## Tuning the minimum direct gap of NaNO3 (R-3c) by pressure

For NaNO3 (R-3c), we want the pressure at which its minimum direct gap equals 3.887 eV within 0.004 eV. Runs with SCAN in VASP settle this. Calculations were possible only at 0, 2.5, 5 and 7.5 GPa.

At 0 GPa, the first calculation gives 3.796 eV. With the first run at an extreme setting and its value too low, every remaining setting lies on one side of it. Of these, we take 5 GPa next, and it gives 3.865 eV. A linear estimate from the last two runs puts the target near 6.6 GPa, so we run at 7.5 GPa, the closest setting available, and get 3.885 eV. The result is within the tolerance, so the search is complete after three runs in total.